Among 12 crystals that contain ruthenium, the target is a density of 8.8 g/cm³ to within 0.3 g/cm³. Calculations use SevenNet-l3i5 in SevenNet and treat one candidate at a time. Already available is the mean atomic mass of every candidate, as shown below.

| candidate | mean atomic mass (u) |
|---|---|
| HfRuSi (half-Heusler) | 103 |
| Al4NiPt2Ru (Cmmm) | 82 |
| TaAgRu2 (Heusler) | 123 |
| FeNiRu2Si8 (R3m) | 45 |
| BaCaRuBO6 (F-43m) | 39 |
| HfRu2MoO8 (P2/m) | 50 |
| Al2Ni2CuRu (P-4m2) | 56 |
| MnRu5Sn6 (C2/m) | 106 |
| BaSr2Ru3O9 (Cmmm) | 51 |
| IrRu (WC type) | 147 |
| AlCuRu2 (I-4m2) | 73 |
| ZnCoRuGe (F-43m) | 75 |

The search draws on a trend seen earlier for crystals that contain ruthenium: a higher mean atomic mass mostly comes with a higher density.

1. Candidate 1, BaSr2Ru3O9, yields 6.5 g/cm³.
2. That is too low, so a crystal with a higher mean atomic mass comes next: ZnCoRuGe, with a mean atomic mass of 75 u. It gives 9.6 g/cm³.
3. Linear estimate from the last two results: a mean atomic mass of about 69 u. Nearest remaining candidate: AlCuRu2 (73 u). Result: 8.9 g/cm³.

This value matches the target of 8.8 g/cm³ within the tolerance, so the search ends with this crystal.